Which of 10 crystals that contain silicon has an effective electron mass of 0.26 mₑ, within 0.01 mₑ? The effective electron mass is calculated for one candidate at a time, with PBE in VASP.

We start from earlier calculations. They give the following band gap for the candidates.

| candidate | structure | band gap (eV) |
|---|---|---|
| SiGe2Sn3N8 | Pm | 0.83 |
| RbAlSiO4 | P6_3 | 4.53 |
| Mg2SiSnAs4 | C2 | 0.83 |
| Na4SiGeSO5 | Cm | 2.80 |
| SiGe2SnS8 | C2 | 1.62 |
| Cd2SiGeN4 | Pc | 1.20 |
| HfSi3GeSnN8 | Pm | 1.97 |
| Ga2In2SiO8 | C2/m | 1.56 |
| SiSe2 | P6_222 | 0.79 |
| Si2GeSn3O12 | P1 | 2.47 |

We can use a trend here. Earlier results for crystals that contain silicon show that the effective electron mass is mostly larger where the band gap is larger. This points to the next candidate. We start with Cd2SiGeN4. The result is 0.20 mₑ. That is too low. So a crystal with a larger band gap comes next: SiGe2SnS8, whose band gap is 1.62 eV. It gives 0.51 mₑ. By a straight line through the last two points, the target needs a band gap near 1.28 eV. Ga2In2SiO8 is closest, at 1.56 eV, and gives 0.25 mₑ. It meets the tolerance. This crystal is the answer, found after three runs.